Sought: a crystal among 13 crystals that contain niobium with a minimum direct gap of 2.36 eV, to within 0.09 eV. Calculations use LDA in GPAW 26.7.0, one candidate after another. The table lists the mean nearest-neighbour distance for each candidate, taken from earlier calculations.

```
candidate,structure,mean nearest-neighbour distance (Å)
ScNbPb2O6,Amm2,2.003
LiNbO2,P6_3/mmc,2.091
La2YNbO7,Ama2,2.087
Mg2NbAlO6,Fm-3m,2.000
NaNbSeS,P-6m2,2.585
NbInO4,P2/c,1.926
NbGaO4,P2/c,1.905
NbInPb2O6,P4/mmm,2.126
Sr2NbAlO6,Fm-3m,2.063
NaNbO3,cubic perovskite,2.110
NbFeSb,half-Heusler,2.526
ScNbO4,P2/c,1.912
KBaZrNbO6,F-43m,2.160
```

For crystals that contain niobium, earlier results show that the minimum direct gap is mostly smaller when the mean nearest-neighbour distance is larger, so the next candidate is chosen with that in mind.

Calculated first, ScNbPb2O6 gives a minimum direct gap of 2.70 eV. The result is too high. Next is La2YNbO7, whose mean nearest-neighbour distance is larger at 2.087 Å, and it gives 3.07 eV. La2YNbO7 goes the wrong way, which shows that mean nearest-neighbour distance is not all that matters. The search continues from here. Since the value is too high, KBaZrNbO6 follows, with its larger mean nearest-neighbour distance of 2.160 Å. The result is 2.32 eV. This crystal is the one that was looked for, so the search ends here.